**Finding a crystal with a target band gap among crystals of space group Pbcn**

Among 13 crystals of space group Pbcn, we search for one with a band gap of 1.763 eV, within 0.200 eV, calculating each candidate in turn with PBEsol in the unnamed code. From earlier calculations, the volume per atom of each candidate is known. The values are as follows.

| candidate | volume per atom (Å³) |
|---|---|
| ZrO2 | 12.239 |
| HfO2 | 12.151 |
| PbO2 | 13.717 |
| MgF2 | 10.833 |
| ZnTe2O5 | 14.461 |
| SnO2 | 11.931 |
| RbCuBr3 | 28.539 |
| Al2O3 | 8.371 |
| Sc2O3 | 11.134 |
| In2O3 | 12.343 |
| W2C | 12.300 |
| NbAlO4 | 10.021 |
| LaSbO4 | 14.979 |

Earlier results for crystals of space group Pbcn show that those with a larger volume per atom mostly have a smaller band gap. This trend guides the choice of candidates.

The search starts with Al2O3. Its band gap is 5.496 eV. To bring the value down, we try LaSbO4, with a volume per atom of 14.979 Å³, which is larger. It returns 3.103 eV. Since the value lies above the target, we choose RbCuBr3 for its larger volume per atom, 28.539 Å³. Its result is 0.000 eV. Here the trail runs out. To reach 1.763 eV, the crystal should have a volume per atom between 14.979 Å³ and 28.539 Å³, judging by the results so far and the rule that steers the search. None of the remaining candidates lies in that range. The nearest result comes from LaSbO4, which reaches 3.103 eV.